The hunt for a set effective hole mass among crystals that contain sulfur

Which of 12 crystals that contain sulfur has an effective hole mass of 0.8 mₑ, within 0.1 mₑ? Calculations with PBE in GPAW, one candidate at a time, can find out. The structures themselves come from an earlier relaxation with PBEsol. The table below lists the minimum direct gap of each candidate, taken from earlier calculations.

| candidate | structure | minimum direct gap (eV) |
|---|---|---|
| Zn4SeS3 | P3m1 | 1.669 |
| BeCdSeS | R3m | 1.965 |
| Mg4TeSe2S | P3m1 | 1.676 |
| Na3AgS2 | Ibam | 2.619 |
| Ga4SeS3 | Pm | 2.032 |
| Li5AgSO2 | P4/mmm | 2.639 |
| Zn3Cd3Te5S | Cm | 0.697 |
| HfAg4Se2S2 | P-42_1m | 1.296 |
| ZnCd6S7 | Cm | 1.238 |
| MgHgSnSe2S2 | C2 | 1.296 |
| CaPbS2 | R-3m | 1.734 |
| ZnCd3HgS5 | Cm | 0.848 |

A useful pattern holds for crystals that contain sulfur in earlier results: a larger minimum direct gap mostly comes with a larger effective hole mass. The first candidate is Zn4SeS3, and its effective hole mass comes out as 0.4 mₑ. Below the target, then. Next in line is Ga4SeS3, chosen for its larger minimum direct gap of 2.032 eV, and it gives 0.6 mₑ. By a linear estimate from the last two results, the target lies near a minimum direct gap of 2.395 eV. The closest remaining candidate is Na3AgS2, at 2.619 eV, which yields 1.3 mₑ. In the end, no crystal turned up. Between 2.032 eV and 2.619 eV is where the minimum direct gap of the sought crystal ought to fall, according to both the rule behind the search and the values obtained so far, but every candidate not yet tried lies outside that band. The best near miss was Ga4SeS3, at 0.6 mₑ.